Among 11 films that contain lithium, one is sought whose ionisation energy equals 4.9 eV within 0.1 eV. The candidates are calculated one after the other with PBE in VASP 6.6.1. The table below lists the band gap of each candidate, as obtained in earlier calculations.

\begin{tabular}{lrrr}
\hline
candidate & crystal structure & film & band gap (eV) \\
\hline
Li3Sb(0001) & P6\_3/mmc & 12.5 Å & 0.9 \\
LiCuO(110) & I4/mmm & 6.0 Å & 1.7 \\
LiAlO2(11-20) & R-3m & 5.6 Å & 3.5 \\
Li2O(110) & antifluorite & 14.7 Å & 3.4 \\
Li2ICl(11-20) & R-3m & 6.0 Å & 3.5 \\
LiNbS3(11-20) & R3c & 9.5 Å & 1.2 \\
NaLiC2(100) & Imm2 & 4.1 Å & 3.8 \\
Cs2LiCl3(110) & Cmcm & 12.6 Å & 4.3 \\
Li2SnN2(10-11) & P-3m1 & 5.1 Å & 1.1 \\
Li4WO4(101) & I4/m & 5.9 Å & 1.4 \\
CsLiBr2(100) & P4/nmm & 15.7 Å & 4.2 \\
\hline
\end{tabular}

Among films that contain lithium, a larger band gap has in earlier results mostly gone with a higher ionisation energy, and the search is guided accordingly.

The first crystal calculated is LiAlO2(11-20), with a result of 6.0 eV.

To lower the result, the search moves to a smaller band gap: LiCuO(110), with 1.7 eV, gives 4.0 eV.

The value is too low. Taking Li2O(110) next, whose band gap is 3.4 eV and thus larger, gives 4.9 eV.

The search is thus complete: this crystal meets the requirement within the tolerance.